The task is to find, among 10 crystals of space group P-3m1, one whose density is 5.4 g/cm³ within 0.2 g/cm³. The density comes from CHGNet 0.3.0 calculations in the chgnet package, run for one candidate at a time. The table below gives the known mean atomic mass of each candidate.

| candidate | mean atomic mass (u) |
|---|---|
| Pb3Se2S | 135.27 |
| Sr2MnGeO6 | 39.88 |
| K2SnF6 | 34.54 |
| Lu2SeO2 | 92.18 |
| NaCrS2 | 34.78 |
| HfAl2PbO6 | 53.56 |
| Tl2SnF6 | 71.27 |
| YScGa2O6 | 36.93 |
| ZnCd5O6 | 60.29 |
| W3Mo5N8 | 71.46 |

For crystals of space group P-3m1, earlier results link a higher mean atomic mass to a higher density in most cases. This is used to pick the next candidate.

1. The first candidate is HfAl2PbO6, with a density of 7.2 g/cm³.
2. To bring the value down, the next candidate has a lower mean atomic mass: NaCrS2 (34.78 u). The result is 3.2 g/cm³.
3. Linearly, the last two results point to a mean atomic mass near 45.11 u. The next candidate is Sr2MnGeO6, whose mean atomic mass of 39.88 u is nearest, and it gives 5.0 g/cm³.

No hit this time. The computed values point to a mean atomic mass between 39.88 u and 53.56 u for the crystal we are after, and no remaining candidate sits in that range. Sr2MnGeO6 came closest with 5.0 g/cm³.